## Searching crystals that contain germanium for a chosen band gap

We search among 16 crystals that contain germanium for one with a band gap of 2.7 eV within 0.2 eV, computing one candidate after the other with HSE06 in the unnamed code. Before these calculations, PBEsol relaxes the crystal structures.

Each candidate comes with a known mean atomic mass, listed below.

```
candidate	structure	mean atomic mass (u)
Li4MgZnSiGeO8	Pm	21.6
Ti2GeSnO6	P4/mmm	38.3
Zn2GeO3	Imm2	41.9
GaGeBiSe4	I-4m2	95.3
Ge3N2O3	Cmcm	36.7
Li4Mg2SiGeO8	Pm	19.1
Ge3Se2S	Immm	68.0
Sc2GeTe4	I-4m2	96.1
InGe2SbTe5	Cm	113.3
SrTi2GeO6	P4/mmm	35.2
Hf3Ge3N4O6	Amm2	56.6
Cs4GeSnCl12	R-3m	63.8
Ti3GeO8	Cmmm	28.7
MnCoGe	P6_3/mmc	62.2
Ge2SnN4	P2_1/m	45.7
GeSnSb2Te5	Cm	119.2
```

Earlier results on crystals that contain germanium guide the search. In that group, crystals whose mean atomic mass is higher mostly have a smaller band gap.

1. The first candidate is GaGeBiSe4, and its band gap comes out as 0.0 eV.
2. Since the value is too low, we choose Hf3Ge3N4O6, with a lower mean atomic mass of 56.6 u, and obtain 2.2 eV.
3. A linear estimate from the last two results suggests a mean atomic mass of roughly 47.8 u. The closest remaining candidate is Ge2SnN4 (45.7 u), which yields 2.6 eV.

This meets the target 2.7 eV, so this crystal is the one we look for. The search ends after three runs.